I want to know at what biaxial strain in the (0001) plane the in-plane stress of Eu2TeSe (R-3m) comes to -0.46 GPa, within 0.08 GPa, and I determine this from SevenNet-l3i5 calculations run in SevenNet 0.13.0. My runs are limited to -1.6, -0.8, +0.8 and +1.6 %.

Starting point: -1.6 %, with a result of -0.88 GPa. It is known that more stretching needs more tensile stress. The value I have is too low, so I stepped to -0.8 % on the appropriate side and obtained -0.43 GPa. This value is acceptable, and I stopped the search. For exactly -0.46 GPa, interpolation between the runs gives roughly -0.853 %.